## Searching among crystals of space group P4/mmm that contain fluorine for a wanted minimum direct gap

Among 15 crystals of space group P4/mmm that contain fluorine, I searched for the one whose minimum direct gap is 5.25 eV, with a tolerance of 0.20 eV. I calculated the minimum direct gap for each candidate in turn using PBE in FLEUR. The candidates and their known mean atomic mass are given in the following table.

| candidate | mean atomic mass (u) |
|---|---|
| BaCaF4 | 42.23 |
| BaCdF4 | 54.29 |
| Ca3PbF8 | 39.95 |
| SrMgF4 | 31.32 |
| BaSrF4 | 50.16 |
| TaO2F | 57.99 |
| Ag2ClF | 67.55 |
| CsKF2 | 52.50 |
| InHF2 | 38.46 |
| Li2ClF | 17.08 |
| K2ClF | 33.16 |
| CdPbF4 | 65.93 |
| CaF2 | 26.02 |
| Na2ClF | 25.11 |
| BaMgF4 | 39.60 |

For crystals of space group P4/mmm that contain fluorine, earlier results suggest that the minimum direct gap is mostly smaller when the mean atomic mass is higher. I used this rule to pick candidates.

I started with InHF2, which gave 2.05 eV. The value was too low. I therefore picked Na2ClF, with a lower mean atomic mass of 25.11 u, and got 5.13 eV. This crystal matches the target of 5.25 eV within the tolerance, which ended my search.